The target is an in-plane Young's modulus of 65.7 N/m for GaInSeS (single layer), to within 0.1 N/m. The setting varied is share of Ga replaced by Al, and each run uses PET-MAD-S 1.6 in UPET. Of all possible settings, only 0, 33.3, 66.7 and 100 % are covered by calculations.

At 33.3 %, the starting point, the result is 64.3 N/m. The result falls short of the target. To find the direction, a second run follows at 66.7 % and yields 64.5 N/m. Moving further in the same direction, to 100 %, gives 65.7 N/m. Here the result is close enough to 65.7 N/m to fall within the tolerance, which ends the search.